Which of these 13 crystals that contain indium has an effective electron mass of 0.106 mₑ, within 0.010 mₑ? We calculate the effective electron mass one candidate at a time, using PBE in VASP 6.6.1.

From earlier calculations, the band gap of every candidate is known. It is listed below.

```
candidate   structure  band gap (eV)
AlInAg2Te4        I-4           0.52
InTlPb2I6        Amm2           2.01
Sc4GaIn2N7       Imm2           1.11
Y2ScInN4          R3m           0.87
Al2Ga3InN6      P-4m2           1.37
InF3        ReO3 type           3.58
Al3In4P7          R3m           1.19
ScInCdO4          R3m           1.23
AlIn4N5          R-3m           0.39
Al2In5N7         R-3m           0.53
Al3InSb4         Amm2           0.68
Y3In2N5          R-3m           1.49
Y2AlInO6           R3           3.39
```

Earlier results for crystals that contain indium show that a larger band gap mostly goes with a larger effective electron mass. This guides the choice.

We start with Y3In2N5. Result: 0.499 mₑ.

Too high, so we look for a smaller band gap. AlIn4N5 has 0.39 eV. It gives 0.089 mₑ.

By a straight line through the last two results, the target lies near 0.44 eV in band gap. AlInAg2Te4 is closest at 0.52 eV. It gives 0.064 mₑ.

The run on AlInAg2Te4 did not follow the band gap trend. The result moved away from the target. The search goes on. Since the value falls short of the target, Y2ScInN4 was taken next because of its larger band gap of 0.87 eV. The result is 0.386 mₑ.

The last two results, on a straight line, point to a band gap of about 0.57 eV. Al2In5N7 (0.53 eV) is nearest and gives 0.105 mₑ.

This is the crystal that was looked for. The search ends after five runs.